Runs with LDA (VWN) in FLEUR MaX-R8.1 are used to find the shear strain between [001] and [110] at which MgO (rock salt) reaches a band gap of 4.667 eV. A deviation of up to 0.010 eV is accepted. The structures used here come from an earlier relaxation with HSE06. Calculations are available only at 0, +1.8, +3.6 and +5.4 %.

A first calculation at 0 % yields 4.734 eV. The first run used an extreme setting. Its value was too high. Only settings on one side remain. The next run uses +3.6 %. It gives 4.584 eV. A linear estimate gives about +1.6 %. The run is made at +1.8 %, as close as the settings allow. The result is 4.662 eV. The target of 4.667 eV is met at +1.8 %, with 4.662 eV. In total, three runs were needed.

The table below lists all runs described above, in the order in which they were made.

```
strain (%)  band gap (eV)
0                   4.734
3.6                 4.584
1.8                 4.662
```